Among 11 crystals of space group P4/mmm, the question is which has a mean nearest-neighbour distance of 2.1473 Å, within 0.0200 Å. To answer it, candidates are calculated in turn with PBE in Quantum ESPRESSO. Each candidate's mean atomic mass is known from the start and appears in the following table.

| candidate | mean atomic mass (u) |
|---|---|
| TiSnPb2O6 | 67.70 |
| TiTaAl5Co | 52.83 |
| MnCrS2 | 42.76 |
| KYHf2O6 | 58.10 |
| Zn2NiPd | 73.97 |
| Mg2ZnCdO4 | 36.30 |
| Cu6PbSb | 88.78 |
| Y2BiAs | 115.43 |
| LiAl3Ni12 | 49.51 |
| SrTi2PbO6 | 48.65 |
| NbRu | 96.99 |

Within crystals of space group P4/mmm, the mean nearest-neighbour distance has mostly been larger where the mean atomic mass is higher, according to earlier results. This rule, limited to crystals of space group P4/mmm, steers the choice of candidates.

The first candidate is NbRu, with a mean nearest-neighbour distance of 2.7572 Å.

Since the result lies above the target, we turn to a crystal with a lower mean atomic mass. This is SrTi2PbO6, at 48.65 u, and it gives 2.1342 Å.

This crystal is the one that was looked for, so the search ends here.